**Adjusting the strain along [0001] under uniaxial stress to reach a wanted density in Co6Cu5Ru3 (P3m1)**

Problem: at which strain along [0001] under uniaxial stress does the density of Co6Cu5Ru3 (P3m1) reach 9.660 g/cm³, within 0.005 g/cm³? We answer this with calculations using PET-OMat-S in UPET. Runs are possible only at the settings -1, -0.5, 0, +0.5 and +1 %.

At +1 %, the calculation gives 9.597 g/cm³. Physics helps here: stretching a crystal usually lowers its density. The current value is too low. So we move to +0.5 %. Its result is 9.624 g/cm³. A linear estimate from the last two runs gives about -0.17 %. The nearest setting we can use is 0 %. There the value is 9.650 g/cm³.

The direction is correct. The step was too small, so we try -1 %. This gives 9.702 g/cm³. The target lies between the results at -1 % and 0 %. So we try -0.5 %, which lies between them. It gives 9.677 g/cm³. The results for -0.5 % and 0 % lie on either side of 9.660 g/cm³. These two settings are neighbours. Neither is within the tolerance. We therefore keep 0 %, whose result is 9.650 g/cm³. The target would be reached at about -0.19 % on a straight line between them.